## Search among crystals of space group P3m1 for a target Fermi velocity

From a set of 10 crystals of space group P3m1, a crystal with a Fermi velocity of 3.02 ×10⁵ m/s, allowing a deviation of 0.10 ×10⁵ m/s, is to be found. Each candidate is calculated individually in SIESTA 5.4.2 at the PW91 level. Prior to these calculations, all structures were relaxed with PBEsol.

The following table gives the known mean atomic mass of every candidate.

| candidate | mean atomic mass (u) |
|---|---|
| VFeC | 39.6 |
| FeCoPt | 103.3 |
| TaNbN | 96.0 |
| TiCo2Cu | 57.3 |
| AlCoPt | 93.7 |
| CoCuPt | 105.9 |
| GaCuO2 | 41.3 |
| HfWCN | 97.1 |
| HfCo2Cu | 90.0 |
| PtTeSe | 133.9 |

The choice of candidates is guided by earlier results for crystals of space group P3m1, in which a higher mean atomic mass mostly goes with a higher Fermi velocity. The first candidate is GaCuO2, for which a Fermi velocity of 1.35 ×10⁵ m/s is obtained. This result is below the target, so a crystal with a higher mean atomic mass is taken next: HfCo2Cu, whose mean atomic mass is 90.0 u. It gives 2.83 ×10⁵ m/s. From the last two results, a linear estimate points to a mean atomic mass of roughly 96.3 u. Among those left, TaNbN is closest with 96.0 u. It returns 6.39 ×10⁵ m/s. Drawing a straight line through the last two points, the target should sit near a mean atomic mass of 90.3 u. AlCoPt is nearest among those left, with 93.7 u, and comes out at 3.00 ×10⁵ m/s. The search ends here, since this crystal reaches the target of 3.02 ×10⁵ m/s within the tolerance after four runs.